What biaxial strain in the (001) plane gives SiGe2Sn (I-42d) the density we want?

The question here is which biaxial strain in the (001) plane brings the density of SiGe2Sn (I-42d) to 4.724 g/cm³, within 0.009 g/cm³. We answer it with PBE calculations in VASP. The possible settings are -3, -2, -1 and 0 %. Runs at other values are not an option.

At -3 %, the first calculation comes out at 4.900 g/cm³. Physics gives a clear hint here, since stretching a crystal usually lowers its density. As the value so far is too high, the next step is -2 %, which yields 4.838 g/cm³.

On a straight line through the last two points, the target sits at about -0.2 %. The closest setting available is 0 %, with a result of 4.719 g/cm³. This meets the target of 4.724 g/cm³ within the tolerance, so no further runs are needed. In all, the search took three runs.